## Finding the pressure at which In3Ni2 (P-3m1) reaches a target lattice parameter a

The aim of this numerical experiment is to find the pressure at which the lattice parameter a of In3Ni2 (P-3m1) reaches 4.3775 Å, within 0.0080 Å, using PET-OMat-S calculations in UPET 0.3.1. Runs are available at 0, 3, 6 and 9 GPa and at no other setting.

A first calculation at 0 GPa gives a value of 4.4443 Å. As the current result is too high and pressure usually shortens the lattice parameters, the search continues on the side this indicates, with 3 GPa. That run gives 4.3952 Å.

The change moved the value toward the target without reaching it. The next run is therefore made further on, at 9 GPa, and yields 4.3160 Å. The results at 3 GPa and 9 GPa lie on opposite sides of the target. We therefore try 6 GPa, in between, and obtain 4.3528 Å. The target of 4.3775 Å is bracketed by the results for 3 GPa and 6 GPa, two neighbouring settings, but both remain outside the tolerance. Of the two, 3 GPa comes closest with 4.3952 Å. Linear interpolation suggests that the target would be met at about 4.3 GPa.